The target is a band gap of 1.831 eV ± 0.020 eV for GaInO3 (R3c). The biaxial strain in the (0001) plane is varied, and each setting is evaluated with PBE in VASP 6.6.1. The geometries were taken from an earlier relaxation with PBEsol. No settings other than -0.8, 0, +0.8 and +1.6 % are accessible in the calculations.

The search was started at −0.8 %, where a value of 1.866 eV was obtained. A value that was too high was obtained with the first run, which used an extreme setting. Settings on one side only are left to be tried. +0.8 % was run next and yielded 1.682 eV. Since the target is bracketed by the runs at −0.8 % and +0.8 %, the next run was placed at 0 %, giving 1.780 eV. Neither −0.8 % nor 0 % gives a result within the tolerance of the target, although 1.831 eV lies between the two. No further settings are available between them. The best result is 1.866 eV, obtained with −0.8 %, and the target corresponds to about −0.47 % on a straight line between the two results.